The aim is to find the share of Sc replaced by Zr that gives ScRuP (P-62m) a mean nearest-neighbour distance of 2.519 Å, within 0.001 Å. This is worked out with a series of calculations using LDA in SIESTA. Only 0, 33.3, 66.7 and 100 % are available as settings for the runs.

A first calculation at 33.3 % yields 2.501 Å. Since the result falls short and one run says nothing about the direction, we try 100 %, which gives 2.519 Å. With this result inside the tolerance, the search is complete after two runs.